### The search for a specified minimum direct gap among crystals of three elements

Which of 11 crystals of three elements has a minimum direct gap of 7.0 eV, to within 0.2 eV? To answer this, the minimum direct gap is calculated for one candidate at a time, with G0W0@PBEsol in VASP. The geometries were not relaxed with the method used here but beforehand with PBEsol. For each candidate we already know the mean atomic mass, as listed below.

```
candidate         structure  mean atomic mass (u)
LaClO                P4/nmm                  63.5
NaScO2                 R-3m                  25.0
Zr3HfO8               I-42m                  48.3
BaZrO3               I4/mcm                  55.3
SrZrO3     cubic perovskite                  45.4
YVO4                 I4_1/a                  34.0
BaAg2S2               P-3m1                  83.4
LiAsSe2                  Cc                  60.0
BaLiAs                P-6m2                  73.1
MgZnO2                 Pmmn                  30.4
ScBiO3                  R3c                  60.4
```

Since earlier results for crystals of three elements show the minimum direct gap mostly to be smaller when the mean atomic mass is higher, the candidates are chosen with this in mind.

First, Zr3HfO8 is calculated, giving 5.8 eV. Since the value falls short of the target, the next candidate should have a lower mean atomic mass. This is YVO4, at 34.0 u, which yields 4.8 eV. Contrary to the rule of thumb, YVO4 takes us further from the target. Clearly mean atomic mass is not the only factor, and we continue. As the result lies below the target, the next choice is NaScO2, with a lower mean atomic mass of 25.0 u. It gives 7.0 eV. This crystal is therefore the one we were looking for, and no further candidates need checking.